At which pressure does the minimum optical phonon frequency of Zr (hcp) come to 74.79 cm⁻¹, within 0.60 cm⁻¹? We answer this with calculations using EAM in LAMMPS. The settings available for the runs were 0, 2, 4 and 6 GPa, and no others.

We start at 0 GPa, which gives 86.94 cm⁻¹.

Our first run used the outermost setting there is, and the value it gave is too high. That leaves just one side to explore, so we move on to 4 GPa, which yields 78.85 cm⁻¹.

A linear estimate from the last two runs puts the target near 6.0 GPa, so we run at 6 GPa, the closest setting available, and get 75.04 cm⁻¹.

The result is within the tolerance, so the search is complete after three runs in total.